**Tuning MnFeSe2 (P-3m1) to a set Fermi velocity through the strain along [0001] under uniaxial stress**

This entry searches for the strain along [0001] under uniaxial stress at which MnFeSe2 (P-3m1) has a Fermi velocity of 2.586 ×10⁵ m/s, within 0.020 ×10⁵ m/s. All runs use PBE in SIESTA 5.4.2. Runs are available only at -2.4, -1.6, -0.8 and 0 %.

At −2.4 %, the first run gives 2.815 ×10⁵ m/s. The first run used the setting at the end of the range, and its value was too high. Only settings on one side remain. The next run uses −0.8 % and gives 2.599 ×10⁵ m/s. That is close enough to 2.586 ×10⁵ m/s. Search done after two runs.